**The biaxial strain in the (001) plane at which Cu2HgSnSe4 (I-42m) reaches a target band gap**

I looked for the biaxial strain in the (001) plane at which the band gap of Cu2HgSnSe4 (I-42m) reaches 0.331 eV, within 0.004 eV, by calculating it with HSE06 in VASP 6.6.1. The crystal structures had been relaxed with r2SCAN before these calculations. Only -1.2, 0, +1.2 and +2.4 % can be used as settings.

Starting at 0 %, I obtain 0.321 eV. The result falls short of the target, but from one run I cannot tell whether to increase or decrease the setting. A second run at +1.2 % gives 0.260 eV.

The last step went in the wrong direction, so I moved to the other side, to -1.2 %. It gives 0.340 eV. The neighbouring settings -1.2 % and 0 % give results on either side of the target of 0.331 eV, and no setting between them is available. Neither result lies within the tolerance. The closest is -1.2 %, with 0.340 eV, and a straight line through both results meets the target near -0.6 %.